The task is to find, among 8 crystals that contain mercury, one whose bulk modulus is 42.15 GPa within 0.50 GPa. The bulk modulus comes from PBEsol calculations in the unnamed plane-wave code, run for one candidate at a time.

Earlier calculations give the mean nearest-neighbour distance for every candidate, listed below.

| candidate | mean nearest-neighbour distance (Å) |
|---|---|
| HgS (wurtzite) | 2.5417 |
| Hg2SeS (Cm) | 2.5742 |
| Ag2HgSnSe4 (I-42m) | 2.5941 |
| Zn2CdHgSeS3 (Pm) | 2.4014 |
| CdHgTeS (R3m) | 2.5980 |
| MgCdHg3S5 (Imm2) | 2.5086 |
| Li4MgHg2Ge (R3m) | 2.7492 |
| Hg6Se5S (P3m1) | 2.6263 |

The choice follows a trend seen in earlier results for crystals that contain mercury: those with a larger mean nearest-neighbour distance mostly have a lower bulk modulus.

I started with MgCdHg3S5 and got a bulk modulus of 59.63 GPa.

That is too high, so the next pick has a larger mean nearest-neighbour distance: Li4MgHg2Ge, with 2.7492 Å. It gives 42.28 GPa.

That is within the tolerance, so this crystal is the one being looked for.